We want to find the strain along [001] under uniaxial stress at which CoNi3Si2Ge2 (P4mm) has a uniaxial stress of −2.39 GPa, give or take 0.40 GPa. The runs use SevenNet-0 in SevenNet 0.13.0. We can run the calculation at -1.6, -0.8, +0.8 and +1.6 %, and at no other setting.

The search begins at +0.8 %, with a result of 1.95 GPa.

The result so far is too high, and more stretching needs more tensile stress. On that basis the search continues with −0.8 %, which returns −2.28 GPa.

That is close enough to the target of −2.39 GPa, and the search stops after two runs.